### Choosing the share of Ni replaced by Pt that gives Al5CoNi3Ru (Amm2) a wanted lattice parameter a

The question is at which share of Ni replaced by Pt the lattice parameter a of Al5CoNi3Ru (Amm2) reaches 3.104 Å, within 0.010 Å. Calculations with PBE in VASP answer it. The only settings that can be computed are 0, 33.3, 66.7 and 100 %.

The first setting tried is 0 %. The calculation gives 2.974 Å. The first run was made at a setting at one end of the range, and its value was too low, so only settings on one side remain. The next run therefore uses 33.3 %, which gives 3.045 Å. A straight line through the two latest runs suggests about 61 %. The run is made at 66.7 %, the closest available setting. It gives 3.110 Å. This is within the tolerance of the target. The search stops here.

The table below lists all runs described above, in the order in which they were made.

| share replaced (%) | a (Å) |
|---|---|
| 0 | 2.974 |
| 33.3 | 3.045 |
| 66.7 | 3.110 |